Which of these 9 crystals of three elements has an estimated Vickers hardness of 20.12 GPa, within 0.50 GPa? We'll check them one by one, using GFN1-xTB in tblite 0.8.0. Each candidate has a known bulk modulus from earlier calculations. They are listed below.

| candidate | structure | bulk modulus (GPa) |
|---|---|---|
| GaAlAs2 | P-4m2 | 61.8 |
| Ga5As4P | I-4m2 | 58.5 |
| Al2GaAs3 | Cc | 63.5 |
| B4SbP3 | Amm2 | 148.5 |
| Al2AsP | Cm | 68.9 |
| Al8As5P3 | P2 | 68.6 |
| B3AsP2 | Cm | 158.9 |
| In7As6P | R3 | 54.5 |
| Si4Ge5Sn | Cm | 74.8 |

In crystals of three elements, earlier results link the two. A higher bulk modulus mostly means a higher estimated Vickers hardness. We let that steer the choice.

1. First candidate: Si4Ge5Sn. Result: 5.38 GPa.
2. That's below the target. We go for a higher bulk modulus: B3AsP2, with 158.9 GPa. Result: 20.37 GPa.

This crystal fits. The search ends here.